For LuScTaNbO8 (P2), the aim was to find the biaxial strain in the (010) plane at which the minimum direct gap came to 3.32 eV, to within 0.03 eV. This was done by calculations with PBEsol, using GPAW 26.7.0. Calculations could be performed at 0, +1.5, +3 and +4.5 %, and at these settings alone.

At 0 %, the first calculation yielded 3.68 eV. The first run used the extreme setting at one end of the available range, and its value was already too high. Only settings on one side of it could therefore bring the value down, and the next run used +1.5 %, which gave 3.58 eV. A linear estimate from the last two runs placed the target near +5.4 %. The run was made at the nearest available setting, +4.5 %, and gave 3.25 eV. The target was bracketed by the runs at +1.5 % and +4.5 %. A run at +3 %, which lay between them, gave 3.42 eV. No setting met the tolerance. The target of 3.32 eV fell between the results for the adjacent settings +3 % and +4.5 %, of which +4.5 % came closer with 3.25 eV. Linear interpolation placed the target at about +3.9 %.